Search for the pressure that brings the mean nearest-neighbour distance of Ni5AuSn6 (R-3) to 2.52 Å, within 0.01 Å, using PBEsol calculations in the unnamed code. The available settings are 0, 4, 8 and 12 GPa. No runs are possible between or beyond them.

First run at 12 GPa: 2.48 Å. 4 GPa next, because the value is too low and pressure usually brings the atoms closer together. Result: 2.52 Å. Inside the tolerance, so search finished. Total: two runs.